For BN (P6_3/mmc), we seek the biaxial strain in the (0001) plane at which the volume per atom equals 9.284 Å³ within 0.030 Å³, using rev-vdW-DF2 calculations in Quantum ESPRESSO. For reference, the available settings are -1.5, -0.75, 0, +0.75 and +1.5 %, and no others.

A first run is made at 0 %. The result is 8.994 Å³.
It is known that stretching a crystal usually gives it more volume. With the current value too low, the next setting to try is +1.5 %, which yields 9.287 Å³.
That is close enough to the target of 9.284 Å³, and the search stops here.
Between the runs made, 9.284 Å³ is reached at about +1.485 %, according to an interpolation.